At which biaxial strain in the (0001) plane does the minimum optical phonon frequency of AlF3 (R-3c) come to 57 cm⁻¹, within 3 cm⁻¹? We answer this with PBEsol calculations in VASP 6.6.1. Only the following settings can be computed: 0, +1, +2 and +3 %.

The search begins at 0 %. This gives 92 cm⁻¹.

An extreme setting was tried first. The value there is too high. Only one direction is left open. Setting +2 % is run next. It yields 55 cm⁻¹.

The result is close enough to 57 cm⁻¹. No further run is needed.

An interpolation between the runs puts exactly 57 cm⁻¹ at about +1.89 %.